For GaIn3S4 (Cm) we set out to find the biaxial strain in the (100) plane at which its in-plane stress reaches -1.23 GPa, within 0.20 GPa, by calculation with r2SCAN+D3(BJ) in VASP. The calculations could only be carried out at -2, -1, +1 and +2 %, so the answer has to be read from these settings.

The first run, at +1 %, gave 1.03 GPa.

The value obtained so far was too high, and since more stretching needs more tensile stress, the search moved to -1 %, which gave -1.13 GPa. That is close enough to the target of -1.23 GPa, and no further runs were needed.